Among 14 crystals that contain gallium, a crystal with a band gap of 1.53 eV, within 0.10 eV, was sought. Candidates were calculated one after another using PBEsol+D3 in SIESTA.

For each candidate, volume per atom was available from earlier calculations and is shown here.

| candidate | structure | volume per atom (Å³) |
|---|---|---|
| GaAlN2 | P3m1 | 10.892 |
| AlGa3In2N6 | P31m | 12.468 |
| GaIn3Se4 | P3m1 | 27.292 |
| AlGa3Sb4 | P-4m2 | 28.740 |
| GaBP2 | P3m1 | 15.631 |
| Al2Ga3P5 | R3m | 20.267 |
| GaAlSb2 | P3m1 | 28.897 |
| Ga3BAs4 | P-43m | 20.120 |
| Ga2In2SbP3 | Amm2 | 24.757 |
| GaBN2 | P-4m2 | 8.386 |
| Ga3As2P | I-4m2 | 21.871 |
| Ga6SbAs2P3 | Cm | 22.222 |
| Ga4AsP3 | P-43m | 20.724 |
| GaAg2BTe2Se2 | C2 | 23.772 |

In earlier results for crystals that contain gallium, a smaller band gap was mostly found where the volume per atom was larger. This trend guided the search.

Starting with Ga3BAs4, the result was 0.79 eV. The result was below the target, so the next candidate had a smaller volume per atom. This was AlGa3In2N6 (12.468 Å³), which gave 1.30 eV. A straight line through the last two results put the target at a volume per atom of about 9.017 Å³. Of the remaining candidates, GaBN2 came nearest, with 8.386 Å³, and it gave 3.04 eV. The last two results, joined by a straight line, suggested a volume per atom of about 11.928 Å³. The next run was therefore for GaAlN2, at 10.892 Å³, and gave 2.94 eV. The search ended without a match. Based on the results so far and the rule that guided the search, the wanted crystal was expected to have a volume per atom between 10.892 Å³ and 12.468 Å³, but none of the untried candidates fell in that range. The closest result was that of AlGa3In2N6, at 1.30 eV.